For ZrTiO4 (Cmmm), which biaxial strain in the (001) plane gives a strain normal to the plane of 0.37 % within 0.07 %? Calculations with PET-OMAD-S+D3(BJ) in UPET 0.3.1 decide. Runs can be made only at -1, -0.5, +0.5 and +1 %.

First run, at +0.5 %: −0.33 %. It is known that a crystal that is stretched in a plane usually gets thinner across it. With the value too low, the search moves to −1 %, which gives 0.70 %.

The last two runs, joined by a straight line, put the target near −0.52 %. Run at −0.5 %, the closest available: 0.34 %. That meets the target of 0.37 % within the tolerance, so no further run is needed.